Goal: among 11 crystals of four elements, find one whose band gap is 1.311 eV within 0.050 eV. Calculations use PBE+D3(BJ) in GPAW, one crystal at a time. Geometries were taken from an earlier relaxation with PBEsol. Each candidate's mean atomic mass is given here:

```
candidate,structure,mean atomic mass (u)
Cs3RbAu7Sn2,R3m,161.6
Al6Sb3As2P,Cm,59.0
GaInBiAs,Pmm2,117.1
AlGa5As3P3,Pm,57.8
AlGaIn6N8,Pm,56.1
ZnCdTeSe,R3m,96.1
Li2Zn2AsP,P-4m2,41.8
CdAu2SnSe4,I-42m,117.6
ZnCdTeSe,P3m1,96.1
CdGeH2O4,Pm,31.4
CdHgSnTe4,I-4,134.6
```

Earlier results for crystals of four elements show that a higher mean atomic mass mostly goes with a smaller band gap. This guides the choice. For CdAu2SnSe4, the first candidate, the band gap is 0.000 eV. The value is below the target. We move to a lower mean atomic mass and try CdGeH2O4 (31.4 u), which gives 1.330 eV. That is the crystal we were after. The search ends.